## Screening crystals of space group Pmm2 that contain platinum for a required volume per atom

The task is to find which of 12 crystals of space group Pmm2 that contain platinum has a volume per atom of 12.69 Å³, within 0.20 Å³. The volume per atom is computed with MACE-MPA-0 in MACE, one candidate at a time. The candidates and their known mean atomic mass are listed below.

```
candidate	mean atomic mass (u)
Fe5Ni4AgPt2	84.3
MnFe2CoPt8	148.9
TaPtIrW	188.0
Co2Ni6Pd3Pt	82.0
TaPt2Mo	166.8
PdPt5Si5Ge	107.9
Zr2Pt2SiGe3	102.3
AlPt2Mo	128.3
In3Pt3Sn2	145.9
PtIrRuW	168.1
NbPtIrW	166.0
FeNiPdPt	104.0
```

In earlier results for crystals of space group Pmm2 that contain platinum, candidates with a higher mean atomic mass mostly showed a larger volume per atom. That trend guides the selection here. The calculation for NbPtIrW, our first candidate, returns 15.66 Å³. Since the value is too high, the next choice is AlPt2Mo, whose mean atomic mass of 128.3 u is lower. It yields 15.00 Å³. Too high. We move to a crystal with a lower mean atomic mass, namely Zr2Pt2SiGe3 (102.3 u), which gives 17.39 Å³. Zr2Pt2SiGe3 went the wrong way, contrary to the rule of thumb. Clearly the mean atomic mass does not decide everything here, and we carry on. To bring the value down toward the target, we try a lower mean atomic mass. Co2Ni6Pd3Pt, at 82.0 u, gives 12.58 Å³. This crystal falls within the tolerance of the target, so the search ends with it.